Among 15 crystals of space group P6/mmm, a crystal with a Sommerfeld coefficient of 6.272 mJ/(K²·mol of atoms) within 0.200 mJ/(K²·mol of atoms) is sought. The Sommerfeld coefficient is obtained for one candidate after another from PBEsol+DMFT calculations in w2dynamics. Prior to these calculations, all structures were relaxed with r2SCAN. The calculations assume a paramagnet at 600 K.

The candidates and their quasiparticle mass enhancement, as obtained in earlier calculations, are listed in the table below.

| candidate | mass enhancement |
|---|---|
| TiB2 | 1.1 |
| NbMoB4 | 1.1 |
| CoSn | 1.4 |
| VB2 | 1.2 |
| Nb4Al3 | 1.1 |
| In2Ni3Sn | 1.3 |
| InNi3Sn2 | 1.2 |
| Ni3AuSn2 | 1.4 |
| MoB2 | 1.1 |
| CrB2 | 2.6 |
| Ni3Sn2Sb | 1.2 |
| Ni3CuSn2 | 1.3 |
| Ti4Al3 | 1.2 |
| GaRu3Ge2 | 1.3 |
| FeSn | 3.9 |

Earlier results for crystals of space group P6/mmm show that those with a larger quasiparticle mass enhancement mostly have a larger Sommerfeld coefficient. This guides the choice of the next candidate.

The search begins with GaRu3Ge2. Its Sommerfeld coefficient is calculated as 3.998 mJ/(K²·mol of atoms).

With the result too low, a candidate with a larger quasiparticle mass enhancement is selected, namely CoSn at 1.4. It yields 1.738 mJ/(K²·mol of atoms).

The calculation for CoSn runs against the rule of thumb, moving the result away from the target. Other influences besides the quasiparticle mass enhancement must be present. The search continues. To raise the result, the next crystal has a larger quasiparticle mass enhancement: CrB2, at 2.6. Its calculation gives 6.298 mJ/(K²·mol of atoms).

This crystal matches the target of 6.272 mJ/(K²·mol of atoms) within the tolerance. The search ends after three runs.